Among 9 crystals that contain nitrogen, which one has a band gap of 0.84 eV (within 0.10 eV)? We compute candidates singly with LDA in GPAW 26.7.0 with local orbitals. We take the crystal structures from an earlier relaxation with r2SCAN.

We start from the known mean atomic mass of all candidates:

```
candidate          mean atomic mass (u)
GaAlN2 (I-42d)                       31
AlGa3SbN3 (Pmm2)                     50
Sc3Al2InN6 (Amm2)                    32
GaAl3N4 (P3m1)                       26
ZrTiCN (P4/mmm)                      41
AlGa2B3N6 (Cm)                       24
GaAl3N4 (Pm)                         26
Sc5GaN6 (P-6m2)                      32
TiN (zinc blende)                    31
```

For crystals that contain nitrogen, earlier results link a higher mean atomic mass mostly to a smaller band gap. We pick candidates with this in mind.

The first candidate is AlGa3SbN3, and its band gap comes out as 0.00 eV. The value lies below the target, so the next candidate has a lower mean atomic mass: ZrTiCN at 41 u, giving 0.00 eV. Too low, so we turn to a lower mean atomic mass and pick Sc5GaN6 (32 u). The result is 0.87 eV. With this the target 0.84 eV is reached, and this crystal is our answer. The search uses three runs.